The aim here is to find the biaxial strain in the (001) plane at which Mn3Co2Ni7 (P2/m) attains a maximum atomic spin moment of 2.795 μB, to within 0.008 μB. The answer comes from calculations with PBEsol, run in VASP. Calculations are available only at the following settings: -1.6, -0.8, 0, +0.8 and +1.6 %.

The first run, at 0 %, gives 2.828 μB. The value exceeds the target. Since one point alone gives no direction, a further run follows at −0.8 %, yielding 2.793 μB. The value is acceptably close to 2.795 μB, and no further runs are required. Interpolation suggests that the precise value of 2.795 μB lies at around −0.754 %.